## Finding the share of Ti replaced by Si that gives TiO2 (P4_2/mnm) a chosen lattice parameter c

At which share of Ti replaced by Si does the lattice parameter c of TiO2 (P4_2/mnm) reach 2.69 Å, within 0.01 Å? PBEsol calculations in GPAW answer this. The set of possible settings consists of 0, 25, 50, 75 and 100 % and nothing in between.

The first run, at 50 %, gives 2.86 Å. This exceeds the target, and one point cannot tell the direction. A second run at 25 % gives 2.90 Å.

Since the step went the wrong way, we go to 75 % on the other side and get 2.77 Å. Still short of the target, we step further to 100 %, which returns 2.69 Å. This matches the target 2.69 Å within the tolerance, so no further run is needed. The search uses four runs.